We search 8 films with (001) faces for an ionisation energy of 5.8 eV, within 0.1 eV, calculating one candidate at a time with PBE in VASP 6.6.1. A relaxation with PBEsol preceded these calculations and fixed the structures. Previous calculations supply the following values of band gap:

```
candidate	crystal structure	film	band gap (eV)
ZrO2(001)	P2_1/c	5.2 Å	3.987
Al2Ge2O7(001)	C2/c	13.7 Å	3.443
Zr3Se2O4(001)	–	8 Å, Se at the surface	0.842
Al4GeO8(001)	C2/m	15.1 Å	2.051
HfO2(001)	I4_1/amd	10.5 Å	3.633
CdSnO3(001)	C2/m	7.0 Å	1.402
Ca3In2As4(001)	Pnnm	8.7 Å	0.438
LiMgN(001)	Pnma	10.0 Å	0.421
```

Previous work on films with (001) faces shows that their band gaps and ionisation energies mostly increase together, which guides the selection.

We begin with LiMgN(001). Its ionisation energy comes out as 2.9 eV.

This is too low, so a crystal with a larger band gap is next: HfO2(001), with 3.633 eV. It gives 5.9 eV.

The search stops here, since this crystal meets the requirement. It took two runs.